I tried to determine the biaxial strain in the (0001) plane at which Si3Ge2 (R3m) reaches an in-plane stress of −2.007 GPa, allowing a deviation of 0.400 GPa. All runs were done with GFN1-xTB in tblite 0.8.0. Only -2.4, -1.2, +1.2 and +2.4 % could be used as settings in my runs.

For a starting point I chose +2.4 %. This gave 3.512 GPa. The value so far was too high. Since more stretching needs more tensile stress, I moved to −1.2 %, which gave −2.050 GPa. The result is within the tolerance, which ended the search after two runs. If I interpolate between the runs, exactly −2.007 GPa would be reached at about −1.17 %.